The task is to find the biaxial strain in the (10-10) plane at which MnCO3 (R-3c) has a minimum direct gap of 2.390 eV, within 0.007 eV. I use PBE calculations in GPAW for it. The available runs cover -1.5, -1, -0.5 and 0 %, with nothing in between.

Starting at 0 %, I get a value of 2.437 eV. The first run was made at an extreme of the available settings, and the value obtained was too high. Only the settings on one side therefore remain, and −1 % is taken next. It gives 2.345 eV.

Drawing a straight line through the last two results, I expect the target near −0.51 %. I run the nearest available setting, −0.5 %, and get 2.391 eV. That result is close enough to 2.390 eV, and the search ends after three runs.